Here 11 sheets that contain germanium are searched for a minimum direct gap of 1.103 eV, within 0.030 eV. r2SCAN+rVV10 runs in VASP take them one after another.

The mean nearest-neighbour distance of every candidate is known from earlier calculations and listed below.

```
candidate            form  mean nearest-neighbour distance (Å)
GeBi2Se4     single layer                                 2.81
Sc2Ge2Se5    single layer                                 2.71
GeSb2Te3S    single layer                                 2.89
GeSb2S4      single layer                                 2.64
Ge4TeSe3     single layer                                 2.55
Ge2BiSb3Te8  single layer                                 2.95
Ge2Bi2Se5        2 layers                                 2.83
GeSb2Te3Se   single layer                                 2.89
Sc2Ge2S5     single layer                                 2.59
GeSnSeS          2 layers                                 2.52
ScGe2SbS5    single layer                                 2.63
```

In earlier results on sheets that contain germanium, mean nearest-neighbour distances and minimum direct gaps mostly move in opposite directions: a larger mean nearest-neighbour distance, a smaller minimum direct gap. That guides the choice.

Starting with Ge2BiSb3Te8 gives 0.640 eV.

To bring the value up, the next candidate has a smaller mean nearest-neighbour distance: Sc2Ge2Se5 (2.71 Å). It returns 1.084 eV.

With this result, the crystal sought is identified.